### Strain normal to the plane of HfSiC2 (P3m1) as a function of biaxial strain in the (0001) plane

This section determines the biaxial strain in the (0001) plane at which the strain normal to the plane of HfSiC2 (P3m1) reaches -0.8 %, within 0.2 %. The question is answered by calculations with optB88-vdW in CP2K 2026.2. For this purpose, computations are limited to the values -1.6, -0.8, +0.8 and +1.6 %.

A first calculation is carried out at -1.6 % and returns 1.4 %. The result so far is too high. The relation that a crystal that is stretched in a plane usually gets thinner across it determines the side on which the search continues, and the calculation at -0.8 % yields 0.7 %. The last two runs, joined by a straight line, indicate the target at roughly +0.91 %. The closest setting that can be used is +0.8 %, where the result is -0.7 %. The value falls within the accepted tolerance, which brings the search to an end after three runs.